Finding the biaxial strain in the (0001) plane that gives WMoSe2S2 (P-6m2) the wanted strain normal to the plane

Question: at which biaxial strain in the (0001) plane does WMoSe2S2 (P-6m2) reach a strain normal to the plane of 0.61 %, to within 0.10 %? The answer comes from PBE+D3(BJ) calculations run in GPAW. Runs exist for -3, -1.5, +1.5 and +3 % and for no other settings.

The search begins at +3 %, with a result of -1.03 %. The value so far is too low. Since a crystal that is stretched in a plane usually gets thinner across it, the next setting to try is -1.5 %, which gives 0.55 %. That result is within the tolerance, which ends the search.